The aim was a uniaxial stress of 1.3 GPa for ScInN2 (P4/mmm), with a tolerance of 0.3 GPa, reached by varying the strain along [110] under uniaxial stress. All runs were done in VASP 6.6.1 at the r2SCAN level. Runs were available for -1, -0.5, +0.5 and +1 %, and only for these.

A first run was made at +1 %. It gave 2.5 GPa.

+0.5 % was run next and gave 1.3 GPa. It lay on the side indicated by physics, since more stretching needs more tensile stress and the value so far had been too high. The result lay within the tolerance of the target, so no further runs were made.